This part of the data set looks for a crystal among 9 crystals of space group I4mm whose effective hole mass is 0.569 mₑ, to within 0.040 mₑ. Candidates are calculated one after the other with PBEsol in VASP. The table below shows the minimum direct gap of every candidate, as known from earlier calculations.

```
candidate,minimum direct gap (eV)
ScBiSeO2,2.0
Ba4BiPO,0.5
TiSnPb2O6,2.6
LuScGaN3,0.5
BaLaAlO4,2.8
Cs2Tl2BrCl5,1.3
Sr3HfSnO7,3.4
SrTi2PbO6,2.0
SrYGaO4,4.2
```

The choice of candidates followed a trend seen in earlier results for crystals of space group I4mm, where a larger minimum direct gap mostly comes with a larger effective hole mass.

1. The first candidate is Ba4BiPO, which gives 0.222 mₑ.
2. The value falls short, so Cs2Tl2BrCl5 is calculated next, as its minimum direct gap of 1.3 eV is larger. This gives 0.544 mₑ.

This crystal is therefore the one the search was looking for, found after two runs.